### Which of the crystals that contain lithium has the wanted mean nearest-neighbour distance

Which of 10 crystals that contain lithium has a mean nearest-neighbour distance of 2.4486 Å, within 0.0400 Å? We calculate the mean nearest-neighbour distance one candidate at a time with PBEsol in Quantum ESPRESSO 7.5. Known values of the mean atomic mass for the candidates:

```
candidate   structure  mean atomic mass (u)
Li2GaPd         F-43m                 47.51
Li2NbSbO6          R3                 32.45
Na3LiI4         P-43m                 72.94
LiSbSeO           R3m                 55.92
Li3PdOs3O8       R-3m                 55.06
LiIO3            P6_3                 36.37
Li6I3N          P-3m1                 43.63
LiHgC12        P6/mmm                 25.12
LiTaF3       P6_3/mmc                 48.98
LiCd             R-3m                 59.67
```

For crystals that contain lithium, those with a higher mean atomic mass mostly have a larger mean nearest-neighbour distance. We use this to choose the next candidate.

We calculate LiCd first and get 2.9570 Å.

Too high. Next is Li6I3N, whose mean atomic mass is lower, at 43.63 u. The result is 2.4559 Å.

This crystal fits, and the search is done after two runs.